A screen of crystals of space group I-4m2 that contain arsenic by maximum zone-centre phonon frequency without LO shift

The aim is to find, among 11 crystals of space group I-4m2 that contain arsenic, a crystal whose maximum zone-centre phonon frequency without LO shift is 205.9 cm⁻¹ to within 10.0 cm⁻¹. Candidates were calculated one after another using PET-OMAD-S in UPET 0.3.1.

For each candidate, the bulk modulus has already been calculated. These values are collected below.

```
candidate   bulk modulus (GPa)
Ga3As2N                     89
Al3As2N                     91
In3As2N                     71
In5Sb2As3                   47
AlIn6As7                    55
AlGa2As3                    65
Ga2InSbAs2                  54
Al2GaAsN2                  129
AlB2AsP2                   121
Ga3As2P                     68
Ga5AsP4                     75
```

Earlier results for crystals of space group I-4m2 that contain arsenic show that those with a higher bulk modulus mostly have a higher maximum zone-centre phonon frequency without LO shift. This tendency guides the choice of the next candidate.

A first calculation on Al2GaAsN2 yields 596.6 cm⁻¹. To lower the result, a candidate with a lower bulk modulus is needed. Ga2InSbAs2, at 54 GPa, gives 232.2 cm⁻¹. The last two results define a straight line. It reaches the target at a bulk modulus of about 49 GPa. Among those left, In5Sb2As3 is closest, at 47 GPa, and gives 207.8 cm⁻¹. This crystal meets the target within the tolerance and is the one sought.